**GeSnTeS (P4/mmm): pressure required for a target volume per atom**

At which pressure does the volume per atom of GeSnTeS (P4/mmm) come to 23.6 Å³, within 0.1 Å³? This is determined with LDA in VASP. Calculations are available only at 0, 2, 4 and 6 GPa.

The calculation at 6 GPa comes first and gives 23.0 Å³. Because pressure lowers the volume per atom, a value that is too low calls for 2 GPa. This gives 24.2 Å³. A straight line through the last two runs reaches the target at about 4.0 GPa. The nearest available setting, 4 GPa, gives 23.6 Å³. This lies within tolerance, so the search stops after three runs.